Which of 11 crystals that contain arsenic has a band gap of 0.362 eV, within 0.050 eV? We calculate the band gap with PBEsol+SOC in GPAW 26.7.0, one candidate at a time. r2SCAN supplies the relaxed structures on which these calculations rest.

Below we list the mean atomic mass of the candidates, known beforehand.

```
candidate	mean atomic mass (u)
Al8As5P3 (Amm2)	42.7
GaBAs2 (P-4m2)	57.6
Al6GaSbAs6 (Cm)	57.4
In8As5P3 (Amm2)	86.6
TaNb2MoAs4 (Pmm2)	95.3
NaMgAs (P4/nmm)	40.7
Nb2WMoAs4 (Pmm2)	95.7
In2SbAs (P-4m2)	106.6
Al3GaAs2P2 (Pm)	45.3
AlGaInAs3 (Imm2)	72.7
KAs4IO6 (P6/mmm)	46.8
```

For crystals that contain arsenic, earlier results link a higher mean atomic mass to a smaller band gap in most cases. We let this steer the search. First we calculate Al8As5P3, which gives a band gap of 1.183 eV. Too high. A higher mean atomic mass should help, so we try AlGaInAs3 (72.7 u) and get 0.346 eV. With this crystal the search is complete after two runs, since it is the one we are looking for.